We want the share of Si replaced by Ge at which the longitudinal speed of sound of WSi2 (I4/mmm) reaches 6.043 km/s, within 0.070 km/s, and we find it with r2SCAN calculations in the unnamed plane-wave code. We can only run calculations at 0, 25, 50, 75 and 100 %, so those are the settings we have to work with.

Running first at 25 %, we get 6.779 km/s. We need a lower value but can't tell the direction from one run, so we check 50 %. It gives 6.402 km/s. If we draw a straight line through the last two points, it reaches the target near 74 %. We run the closest available setting, 75 %, and get 6.061 km/s. That is within the tolerance, so we stop here after three runs.